**Adjusting thickness of a film with (0001) faces to reach a chosen mean nearest-neighbour distance in HfNi3 (P6_3/mmc)**

The question was at which thickness of a film with (0001) faces the mean nearest-neighbour distance of HfNi3 (P6_3/mmc) came to 2.5134 Å, within 0.0008 Å. This was answered by SevenNet-0 calculations in SevenNet. Runs were possible only at 6.4, 8.6, 10.7 and 12.9 Å.

A first calculation at 6.4 Å gave 2.4933 Å.

The first run had used a setting at one end of the range, and its result was too low. Only settings on one side were left, so 8.6 Å came next. It gave 2.5139 Å.

That met the target within the tolerance. The search was closed after two runs.